At what pressure does the volume per atom of Ga3InTe2Se2 (P3m1) reach 26.789 Å³ within 0.100 Å³? Runs with LDA in CP2K 2026.2 settle this. Calculations are available only at 0, 1, 2 and 4 GPa, so the answer must be chosen from these settings.

At 0 GPa, the starting point, the result is 27.624 Å³. Because pressure lowers the volume per atom, a value that is too high calls for a move to 1 GPa. That setting gives 26.764 Å³. The target of 26.789 Å³ is thereby reached within the tolerance, after two runs in total. By interpolation, a value of precisely 26.789 Å³ is expected near 0.97 GPa.